For SnSiO4 (Cmmm), I searched for the strain along [100] under uniaxial stress that sets its density to 5.890 g/cm³, within 0.005 g/cm³, using PBEsol in VASP. Only the following settings could be computed: -1.6, -0.8, 0, +0.8 and +1.6 %.

I started at 0 % and got 5.862 g/cm³. So far the value was too low. It is well established that stretching a crystal usually lowers its density, so the next setting to try was −1.6 %, and it gave 5.914 g/cm³. A straight line through the last two runs reaches the target at about −0.86 %. The nearest setting available is −0.8 %, and it gives 5.888 g/cm³. That is close enough to the target of 5.890 g/cm³, so the search ends after three runs.